# Screening crystals of space group P1 that contain nitrogen for a target band gap

The band gap of 10 crystals of space group P1 that contain nitrogen is to be calculated with PBE in Quantum ESPRESSO 7.5, one candidate at a time, until one meets 0.7 eV within 0.1 eV. Earlier calculations provide the formation energy for every candidate, as summarised below.

| candidate | formation energy (eV/atom) |
|---|---|
| ScAl2Ga2N5 | -0.80 |
| Mg4Si2GeSnN8 | -0.80 |
| ScGaIn2N4 | -0.44 |
| Al2GaInN4 | -0.75 |
| In4As2PN | -0.05 |
| SiGeN2O | -1.04 |
| Mg3ZnSi4N8 | -1.08 |
| Si3GeN4O2 | -1.35 |
| Ga2In2SbN3 | 0.11 |
| MgZn3Si4N8 | -0.89 |

Earlier results for crystals of space group P1 that contain nitrogen show that those with a higher formation energy mostly have a smaller band gap, and this guided the choice of candidates. The search starts with Mg3ZnSi4N8, for which the band gap is 3.6 eV. The value exceeds the target, so the next candidate has a higher formation energy. This is ScGaIn2N4, with -0.44 eV/atom, and it gives 1.1 eV. The result is above the target, so In4As2PN, with a higher formation energy of -0.05 eV/atom, is calculated next and gives 0.0 eV. Taken together, the results so far and the rule that guided the search place the wanted crystal at a formation energy between -0.44 eV/atom and -0.05 eV/atom, yet none of the candidates still untried falls in that interval. The closest result came from ScGaIn2N4, at 1.1 eV, and the search ends here after three runs.